Search among films with (010) faces for a prescribed surface energy

Calculations with SevenNet-l3i5+D3(BJ) in SevenNet 0.13.0 were performed for one candidate at a time, to identify which of 11 films with (010) faces has a surface energy of 1.17 J/m² within 0.06 J/m².

The candidates and their mean nearest-neighbour distances, as obtained in earlier calculations, are as follows.

```
candidate,crystal structure,film,mean nearest-neighbour distance (Å)
Al2GaP3(010),Cc,5.8 Å,2.3358
GaInSbAs(010),Pmm2,11.0 Å,2.6130
Zn2CdO3(010),Imm2,10.0 Å,1.9809
MgZn3O4(010),Cm,4.9 Å,1.9209
YTaO4(010),P2/c,11.1 Å,1.9695
ScAl3N4(010),Cm,8.1 Å,1.8710
Mg4TeSe3(010),Cm,8.6 Å,2.5473
Ba2LaNbO6(010),C2/m,6.1 Å,2.1364
ZnGeN2(010),Pna2_1,6.4 Å,1.8532
Ga3InAs4(010),Cm,8.2 Å,2.4630
Mg2ZnHgSe4(010),Cm,6.3 Å,2.4963
```

For films with (010) faces, earlier results indicate that the surface energy tends to be lower when the mean nearest-neighbour distance is larger. This was used to select the next candidate.

1. The first candidate is ZnGeN2(010), with a surface energy of 2.07 J/m².
2. To lower the result, a candidate with a larger mean nearest-neighbour distance was selected: Al2GaP3(010), with 2.3358 Å. It gives 1.14 J/m².

This crystal meets the criterion, and the search stops here.